## Searching films that contain scandium for a wanted ionisation energy

There are 8 films that contain scandium to choose from. We look for one with an ionisation energy of 4.64 eV, within 0.10 eV. The ionisation energy is calculated with PBE0 in the unnamed plane-wave code, one candidate at a time. The crystal structures were relaxed beforehand with PBE. The table below lists the band gap of each candidate from earlier calculations.

| candidate | crystal structure | film | band gap (eV) |
|---|---|---|---|
| ScPO4(100) | I-4 | 8.6 Å | 5.0 |
| ScN(001) | rock salt | 20.3 Å | 1.6 |
| Sc2SeC(11-20) | R3m | 7.6 Å | 2.4 |
| YScInN3(100) | Imm2 | 10.0 Å | 1.5 |
| YSc2N3(010) | C2/m | 14.8 Å | 1.8 |
| ScAl2InO6(010) | P2_1/c | 10.3 Å | 4.0 |
| Y2ScInN4(100) | I4/mmm | 11.9 Å | 1.9 |
| ScAl3Ga2N6(010) | C2/m | 13.4 Å | 2.2 |

The choice is guided by earlier results for films that contain scandium. In those, the band gap and the ionisation energy mostly increase together. A larger band gap therefore points to a higher ionisation energy.

1. The first candidate is ScPO4(100). Its ionisation energy comes out as 8.29 eV.
2. The result is above the target. The next candidate should have a smaller band gap. We take ScAl3Ga2N6(010), whose band gap is 2.2 eV. It gives 5.89 eV.
3. This is too high. So we pick a crystal with a smaller band gap: YScInN3(100), with 1.5 eV. It gives 4.60 eV.

The value agrees with 4.64 eV within the tolerance. So this crystal is the one we wanted.